The question here is at which biaxial strain in the (001) plane the mean nearest-neighbour distance of Ga2Se3 (Cc) reaches 2.3798 Å, within 0.0006 Å. Calculations with PET-MAD-S 1.6 in UPET answer it. Keep in mind that we can only run the calculations at -2.25, -1.5, -0.75 and 0 %, so the answer has to be one of those settings.

At 0 %, the starting point, the result is 2.3874 Å. The current result is too high, and stretching a crystal usually moves its atoms apart. Putting those two together, the next setting to try was −0.75 %. It gave 2.3842 Å. From the last two runs, a linear estimate gives about −1.78 %. Taking the nearest available setting, −1.5 %, the result is 2.3800 Å. Since this is within the tolerance, the search is finished, with three runs in total.